Which of 12 crystals that contain fluorine has a minimum direct gap of 1.509 eV, within 0.200 eV? The minimum direct gap is calculated for one candidate at a time with PBEsol in VASP 6.6.1. The formation energies of the candidates come from earlier calculations. They are as follows.

| candidate | structure | formation energy (eV/atom) |
|---|---|---|
| LiAgF4 | P2_1/c | -1.698 |
| Li2TiF6 | P4_2/mnm | -3.272 |
| Ba2CdSe2F2 | P-4m2 | -2.445 |
| SrZnNF | P4/nmm | -1.612 |
| NaZnHF2 | Pmmm | -1.660 |
| La2Lu2N3F3 | Pm | -2.536 |
| Na3Li2F5 | I4/mmm | -2.775 |
| BaAlPO3F2 | P-62c | -2.521 |
| CsGeI2F | Pm | -1.462 |
| LiAgF2 | P6_3/mmc | -1.926 |
| MgCdHF3 | Cmcm | -2.105 |
| Mo2Sn2N5F5 | Pm | -0.946 |

For crystals that contain fluorine, the minimum direct gap mostly falls as the formation energy rises. Earlier results show this. The choice of the next candidate follows it.

1. The first candidate is CsGeI2F. Its minimum direct gap comes out at 0.905 eV.
2. Too low. NaZnHF2 is chosen next for its lower formation energy of -1.660 eV/atom. The result is 4.105 eV.
3. Linear estimate from the last two results: formation energy of about -1.499 eV/atom. Nearest remaining candidate: SrZnNF, at -1.612 eV/atom. Result: 1.348 eV.

This crystal is the one sought. The search ends.